# The band gap of crystals of space group Pm that contain selenium: locating a target value

Which of the 10 crystals of space group Pm that contain selenium has a band gap of 1.00 eV? A result within 0.10 eV is accepted, and the band gap is obtained for each candidate separately from r2SCAN+rVV10 calculations in VASP 6.6.1. Before the values were computed, the structures were relaxed with PBEsol.

The following table gives the known mean atomic mass of every candidate.

```
candidate    mean atomic mass (u)
Hg4Te2SeS                     146
Zn6Te3Se2S                     80
Pb2SeSO6                       62
Mg4Te2SeS                      58
Zn4TeSe2S                      72
GeSnSe2                        87
Hg4TeSe2S                     140
Cd4Te3Se                      114
In2Ag2Te3Se                   113
Mg4TeSe2S                      52
```

Earlier results for crystals of space group Pm that contain selenium show a tendency for a higher mean atomic mass to go with a smaller band gap, and this tendency guides the search.

For Pb2SeSO6, taken first, the band gap comes out as 3.44 eV. A value above the target calls for a crystal with a higher mean atomic mass. The choice falls on Hg4TeSe2S (140 u), which yields 0.00 eV. A straight-line estimate gives a mean atomic mass of approximately 117 u for the target. Of the candidates left, Cd4Te3Se lies nearest, at 114 u, and a value of 0.94 eV is found. For Cd4Te3Se, a value of 0.94 eV is found, which meets the target. The search is therefore complete after three runs.